# ZrHfSe2S2 (single layer): finding the biaxial strain in its plane that gives a chosen band gap

I looked for the biaxial strain in its plane at which the band gap of ZrHfSe2S2 (single layer) hits 1.94 eV (tolerance 0.03 eV), using GLLB-SC in GPAW. The structures were relaxed with PBE beforehand. Runs are only available at 0, +1, +2 and +3 %.

The first run, at 0 %, gives 1.60 eV. Since the starting run used an extreme setting and fell short, everything left lies on one side of it. +2 % is next and gives 1.95 eV. That meets the target of 1.94 eV within the tolerance, so no further runs are needed. For exactly 1.94 eV, interpolation gives about +1.94 %.